We want to find the pressure at which FeS2 (Pnnm) has a volume per atom of 12.21 Å³, give or take 0.05 Å³. To do so, we run calculations with PBEsol in SIESTA 5.4.2. The calculations can only be carried out at a fixed set of settings, namely 0, 5, 10 and 15 GPa.

The search opens at 10 GPa, with a result of 12.49 Å³.

With the current result too high, physics offers a clear hint: pressure lowers the volume per atom. Following that hint, the search moves to 15 GPa, which gives 12.22 Å³. This is close enough to the target of 12.21 Å³, so the search stops after two runs.